Among 9 crystals that contain gallium, a crystal with a longitudinal speed of sound of 3.9 km/s, within 0.1 km/s, was sought by calculating the longitudinal speed of sound of one candidate after another with PET-OMat-S in UPET.

Values of the mean nearest-neighbour distance from earlier calculations are available for all candidates and are given in the table.

| candidate | structure | mean nearest-neighbour distance (Å) |
|---|---|---|
| Ga5As4N | R3m | 2.332 |
| GaIn3N4 | Pm | 2.075 |
| Al2Ga2As3P | Fmm2 | 2.429 |
| Li2ScGaO4 | C2/m | 2.063 |
| AlGaIn3N5 | R3m | 2.045 |
| Al3Ga2As5 | R3m | 2.485 |
| AlGaInSb3 | Cm | 2.721 |
| GaIn4As2P3 | Imm2 | 2.563 |
| MnGaPtRu | F-43m | 2.641 |

For crystals that contain gallium, earlier calculations indicate that the longitudinal speed of sound is mostly lower where the mean nearest-neighbour distance is larger. The search made use of this.

For Al2Ga2As3P, the first crystal calculated, the longitudinal speed of sound is 5.5 km/s.

The value being too high, the search turns to AlGaInSb3, which has a larger mean nearest-neighbour distance (2.721 Å). Its calculated value is 3.8 km/s.

This crystal is therefore the one that was sought, and the search ended there.